For C (R-3m), we searched for the biaxial strain in the (0001) plane yielding a density of 2.345 g/cm³ within 0.009 g/cm³, with each run calculated at the GFN1-xTB level in tblite 0.8.0. Runs can be carried out only at -2, -1, 0, +1 and +2 %, with no intermediate settings.

A first calculation at 0 % gives a value of 2.318 g/cm³. With the current value too low, the choice of the next setting follows from the fact that stretching a crystal usually lowers its density. Accordingly, -1 % is calculated next and yields 2.362 g/cm³. Although the target of 2.345 g/cm³ falls between the results for -1 % and 0 %, which are neighbours among the available settings, neither lies within the tolerance. We therefore report -1 % as the closest setting, with 2.362 g/cm³. A straight line through the two results crosses the target at about -0.6 %.